This search looks through 9 crystals that contain germanium for a density of states near the Fermi level of 0.60 states/eV per atom, within 0.01 states/eV per atom. I ran LDA calculations in Quantum ESPRESSO 7.5 for one candidate after another. Structural relaxation was done separately, with rev-vdW-DF2, before these runs. I list the candidates with their mean atomic mass, which was available before the search.

```
candidate   structure  mean atomic mass (u)
Cr2GePbO6        P4mm                    48
MgTiGe2Te5       P3m1                    95
SiGe2C           P3m1                    46
CuGe2SnTe5       P3m1                   107
Si4GeC3           R3m                    28
GePb2C          P-6m2                   125
GePb4C5           R3m                    96
GePb             R-3m                   140
GeSnTe2        Pmc2_1                   112
```

Among crystals that contain germanium, earlier results indicate that a higher mean atomic mass usually comes with a higher density of states near the Fermi level. This tells me which candidate to try.

I started with Cr2GePbO6 and obtained 0.41 states/eV per atom. The result is below the target. Next came MgTiGe2Te5, with a higher mean atomic mass of 95 u, which gave 0.44 states/eV per atom. To bring the value up, I picked GePb2C, with a higher mean atomic mass (125 u), and got 0.84 states/eV per atom. From a straight line through the last two results, the target lies at a mean atomic mass of about 107 u. The run for CuGe2SnTe5, the nearest remaining candidate at 107 u, gave 0.60 states/eV per atom. This crystal is the one I was looking for.